CuSbS2 (Pnma): finding the right thickness of a film with (100) faces for a target mean nearest-neighbour distance

So for CuSbS2 (Pnma), we're looking for the thickness of a film with (100) faces where the mean nearest-neighbour distance comes out at 2.3439 Å, within 0.0009 Å. The runs are PBEsol, done in the unnamed code. Runs are possible at 6, 9, 12 and 15 Å. That's the full list.

First run: 9 Å. Result: 2.3294 Å. We're below the target. Which way to move? One run can't say. So we try 6 Å, and get 2.3434 Å. Close enough to 2.3439 Å. We can stop.